**A worked example: the electron affinity of HgS (zinc blende) as a function of the thickness of a film with (110) faces**

The task: find the thickness of a film with (110) faces at which HgS (zinc blende) has an electron affinity of 5.226 eV, give or take 0.050 eV. Calculations with PBEsol, run in VASP, will answer it. You cannot pick any value you like here. Runs are possible at 4.2, 10.4, 16.6 and 22.9 Å, and at no other settings.

Our first try is at 4.2 Å, and it gives 4.310 eV. With the first run at the end of the range and its value too low, the settings on one side are all that is left. The run with 16.6 Å gives 5.257 eV. Since this lies within the tolerance, no further runs are needed.